Search over biaxial strain in the (001) plane for the wanted band gap of BaS2 (C2/c)

This part of the work searches over biaxial strain in the (001) plane for BaS2 (C2/c) until its band gap matches 1.58 eV to within 0.01 eV, using PBEsol calculations in VASP 6.6.1. We can carry out the calculations at 0, +1, +2 and +3 %, and at no other settings.

At 0 %, the starting point, the result is 1.49 eV.

A value that is too low from the very end of the range narrows things down to one side. Our next run therefore used +2 %, and it returned 1.58 eV. This meets the target: +2 % gives 1.58 eV, after two runs.